Among 15 films with (11-20) faces, one with an ionisation energy of 5.4 eV, within 0.1 eV, was searched for by calculating candidates one by one with HSEsol in VASP. Each structure had been relaxed with PBE before the present calculations.

Earlier calculations provide the band gap for every candidate, as given below.

| candidate | crystal structure | film | band gap (eV) |
|---|---|---|---|
| AlIn2As2P(11-20) | P3m1 | 8.4 Å | 1.9 |
| CdS(11-20) | NiAs type | 11.5 Å | 2.3 |
| Al2InP2N(11-20) | P3m1 | 7.5 Å | 1.9 |
| Si2Ge(11-20) | P3m1 | 3.9 Å, H-capped | 2.8 |
| BaSnF6(11-20) | R-3 | 11.4 Å | 7.2 |
| CsNaF2(11-20) | R-3m | 5.7 Å | 5.6 |
| Lu2Sc2BiSb2As(11-20) | – | 9 Å, As at the surface | 0.5 |
| Pb2TeSe(11-20) | R-3m | 4.5 Å | 1.9 |
| NaAuTe(11-20) | P6_3/mmc | 7.1 Å | 2.2 |
| B2PN(11-20) | R3m | 8.7 Å | 1.1 |
| Sc2AlInN4(11-20) | P3m1 | 5.2 Å | 2.2 |
| SnPb2SeS2(11-20) | P3m1 | 4.3 Å | 2.0 |
| CaGa2P2(11-20) | P6_3/mmc | 7.7 Å | 0.6 |
| GeTe(11-20) | R3m | 4.2 Å | 1.0 |
| Hg2SeS(11-20) | P3m1 | 8.7 Å | 1.6 |

Earlier results for films with (11-20) faces show that those with a larger band gap mostly have a higher ionisation energy, and this trend guided the choice of candidates.

We began with Si2Ge(11-20), whose ionisation energy comes out as 5.6 eV. With the value above the target, we turned to CdS(11-20), whose band gap is smaller at 2.3 eV, giving 6.8 eV. This step, to CdS(11-20), went against the rule of thumb, indicating that the band gap alone does not decide. The search was continued. Being too high, the value calls for a smaller band gap. For Lu2Sc2BiSb2As(11-20), with 0.5 eV, the result is 4.4 eV. Following the linear estimate of about 1.2 eV for the band gap, the next candidate was B2PN(11-20) (1.1 eV), which yields 5.3 eV. No other candidates were needed, because this crystal meets the target of 5.4 eV within the tolerance.